Searching crystals that contain aluminium for a set formation energy

We searched 12 crystals that contain aluminium for a formation energy of -0.8960 eV/atom within 0.0700 eV/atom, running r2SCAN+D4 in the unnamed plane-wave code on one candidate at a time.

Earlier calculations had given the volume per atom for every candidate, as listed below.

| candidate | structure | volume per atom (Å³) |
|---|---|---|
| Zn2AlAgS3O | Cm | 17.81 |
| Al3GaAs2P2 | P-1 | 22.01 |
| AlGa4InAs6 | R3 | 23.38 |
| Al2AsP | R3m | 21.48 |
| GaAlP2 | P3m1 | 20.21 |
| Al2InAsP2 | Cm | 22.67 |
| AlGaIn2O6 | Cm | 11.11 |
| GaAlP2 | I-42d | 20.21 |
| Al2GaInO6 | R3 | 9.69 |
| Al4TeSe2S | P3m1 | 25.83 |
| AlAgS2 | P6_3/mmc | 19.39 |
| Al2Ga3SbAs4 | R3m | 23.72 |

The choice was guided by earlier results for crystals that contain aluminium: a larger volume per atom mostly went with a higher formation energy.

The first candidate was AlGa4InAs6, with a formation energy of -0.4423 eV/atom.

Since the result was too high, we chose GaAlP2 (P3m1), with a smaller volume per atom of 20.21 Å³. It gave -0.6195 eV/atom.

To bring the value down, we picked Zn2AlAgS3O, with a smaller volume per atom of 17.81 Å³, and obtained -1.1668 eV/atom.

The linear estimate pointed to a volume per atom of about 19.00 Å³. Among the remaining candidates, AlAgS2 was nearest with 19.39 Å³, and it gave -0.9171 eV/atom.

That matched the target of -0.8960 eV/atom, so the search stopped after four runs.